We sought the crystal among 11 crystals that contain rhenium whose net spin moment per atom is 0.199 μB, within 0.030 μB. The net spin moment per atom was calculated for one candidate at a time with PBEsol in Quantum ESPRESSO.

Previous calculations give the density of states near the Fermi level of all candidates. They are summarised in the table that follows.

| candidate | DOS within 0.2 eV of the Fermi level (states/eV per atom) |
|---|---|
| Sr2MgReO6 (I4/m) | 0.409 |
| Fe3Pd2Re3 (Amm2) | 0.875 |
| Fe3Ni2Re3 (Amm2) | 0.901 |
| Li4ReO4 (I4/m) | 0.184 |
| Ba2TiReO6 (Fm-3m) | 0.437 |
| SrCaScReO6 (F-43m) | 0.414 |
| Mn3In2Re3C2 (Pmmm) | 0.794 |
| NiReBi (half-Heusler) | 1.249 |
| GaCoRe2 (Heusler) | 1.301 |
| RuRe (CsCl type) | 1.755 |
| Co3Pt2Re3 (P-6m2) | 0.977 |

For crystals that contain rhenium, earlier results indicate that the net spin moment per atom is mostly larger where the density of states near the Fermi level is higher. The choice of candidates follows this trend.

1. Li4ReO4 was calculated first and gave a net spin moment per atom of 0.015 μB.
2. The value was too low. The next candidate, Ba2TiReO6, has a higher density of states near the Fermi level of 0.437 states/eV per atom, and it gave 0.035 μB.
3. Since the value was below the target, we chose a crystal with a higher density of states near the Fermi level. The choice was Mn3In2Re3C2, at 0.794 states/eV per atom, which gave 0.709 μB.

The search ended without a match. Given the results so far and the rule that guided the search, the wanted crystal should have a density of states near the Fermi level between 0.437 states/eV per atom and 0.794 states/eV per atom. None of the untried candidates falls within this interval. The closest result was that of Ba2TiReO6, at 0.035 μB.